## The in-plane stress of AgIO4 (I-42m) as a function of the biaxial strain in the (001) plane

We seek the biaxial strain in the (001) plane at which AgIO4 (I-42m) attains an in-plane stress of 0.52 GPa, within 0.06 GPa, using PBE+D3(BJ) calculations in VASP 6.6.1. Calculations are, however, available only at -1, -0.5, +0.5 and +1 %, so the answer must be drawn from these settings alone.

At +0.5 %, the calculation yields 0.32 GPa. +1 % is the setting taken next. The reasoning is straightforward: the value is at present too low, and more stretching needs more tensile stress. At +1 % the calculation gives 0.63 GPa. Between the neighbouring settings +0.5 % and +1 % the result passes through the target of 0.52 GPa, but neither setting brings it within the tolerance. The nearest result is that of +1 %, namely 0.63 GPa. Interpolating linearly, the target would be reached at approximately +0.82 %.